Search over strain along [100] under uniaxial stress for a given density of AuSn4 (Ccce)

This search varies the strain along [100] under uniaxial stress for AuSn4 (Ccce). The target density is 8.65 g/cm³, within 0.01 g/cm³. Each run is a calculation with r2SCAN in VASP 6.6.1. Calculations can be done at 0, +1.2, +2.4 and +3.6 % and at no other setting.

First run at 0 %. Result: 8.74 g/cm³. The value so far is too high. Since stretching a crystal usually lowers its density, the next setting is +2.4 %. It gives 8.69 g/cm³. From the last two runs, a straight line puts the target at about +4.3 %. At +3.6 %, the closest setting, the run gives 8.64 g/cm³. This is within the tolerance. The search ends.